To find out which biaxial strain in the (0001) plane brought the mean nearest-neighbour distance of Hg2TeS (P3m1) to 2.6581 Å (within 0.0010 Å), I did a series of calculations in VASP with r2SCAN. Only the settings -2, -1, 0, +1 and +2 % were available for runs, so I could not check anything in between.

I started at 0 %, which gave 2.6645 Å.

With the result too high, I used the fact that stretching a crystal usually moves its atoms apart to pick the side of the next step. -1 % gave 2.6574 Å. Since that was close enough to 2.6581 Å, no further runs were needed.